Finding the strain along [100] under uniaxial stress that gives Al2CuRu (Cmme) a chosen transverse strain

We look for the strain along [100] under uniaxial stress at which the transverse strain of Al2CuRu (Cmme) reaches 0.23 %, within 0.05 %, using vdW-DF-C09 in SIESTA 5.4.2. Only the settings -2.4, -1.2, +1.2 and +2.4 % are available for runs.

We start at -2.4 % and obtain 0.51 %. So far the result is too high. Given that a crystal that is stretched in one direction usually shrinks across it, +1.2 % is the natural next step, and it gives -0.24 %. The linear estimate from the last two runs is about -1.1 %. At -1.2 %, the nearest setting available, the result is 0.25 %. That is close enough to the target of 0.23 %, and the search stops here.